Calculations with PBE in VASP 6.6.1 are used to find the biaxial strain in the (001) plane at which the volume per atom of LiScCoH5 (P4/nmm) comes to 8.374 Å³, within 0.040 Å³. The available runs cover -3, -1.5, 0, +1.5 and +3 % and nothing in between.

A first run at −1.5 % returns 8.159 Å³. The value so far is too low. Since stretching a crystal usually gives it more volume, the next setting to try is 0 %, which gives 8.354 Å³. The value meets the target of 8.374 Å³ within the tolerance. The search is complete after two runs.